Using PBEsol in CP2K 2026.2, candidates from 9 crystals of space group P2/m are calculated one after the other until one has an effective electron mass within 0.02 mₑ of 0.25 mₑ. Relaxation of the structures was done separately, with r2SCAN, ahead of these runs. Band gaps for each candidate, from earlier calculations:

\begin{tabular}{lr}
\hline
candidate & band gap (eV) \\
\hline
Bi4S3O3 & 0.4 \\
SiSn3O8 & 1.3 \\
ZrHf3O8 & 3.7 \\
Mg4HfSnO8 & 3.5 \\
HfCd4SiO8 & 1.0 \\
HfGe4SnO8 & 1.4 \\
Cd4SiGeO8 & 0.7 \\
HfZn4SnO8 & 1.7 \\
Y4S3O3 & 0.7 \\
\hline
\end{tabular}

Previous data on crystals of space group P2/m link a larger band gap to a larger effective electron mass in most cases, and that steers which candidate comes next.

1. A first calculation on Mg4HfSnO8 returns 0.38 mₑ.
2. With the value too high, HfGe4SnO8 comes next for its smaller band gap of 1.4 eV, and it gives 0.61 mₑ.
3. The result for HfGe4SnO8 moved away from the target, against the rule of thumb, so band gap is not all that counts. The search goes on. With the value too high, Bi4S3O3 comes next for its smaller band gap of 0.4 eV, and it gives 0.26 mₑ.

This is the crystal we were looking for, so the search stops here.